The aim here is to find the thickness of a film with (11-20) faces at which BaSi2 (P6/mmm) has a work function of 3.27 eV, within 0.01 eV. The work function was calculated with PBE in VASP 6.6.1. Before these calculations, the structures were relaxed with a different method, LDA. Runs could be performed only at 4.1, 6.1, 8.1 and 10.2 Å.

The search begins at 10.2 Å, with a result of 3.07 eV.
Because the first run was made at an extreme setting and its value came out too low, the search can move in one direction only. With 6.1 Å, the result is 3.27 eV.
The run at 6.1 Å gives 3.27 eV, which is close enough to 3.27 eV. This took two runs in all.